Calculations with PBE in VASP are used to locate the share of Sn replaced by Ge at which Si5Sn3 (Pm) has a lattice parameter c of 7.87 Å, within 0.02 Å. Calculations are available only at 0, 33.3, 66.7 and 100 %.

The search starts at 33.3 %, where the result is 8.18 Å. The value exceeds the target, but one run alone does not reveal the direction to go. A second run at 0 % gives 8.34 Å.

A straight line through the last two runs reaches the target at about 98 %. The nearest available setting is 100 %, which gives 7.87 Å. This satisfies the tolerance around the target 7.87 Å, and the search concludes after three runs.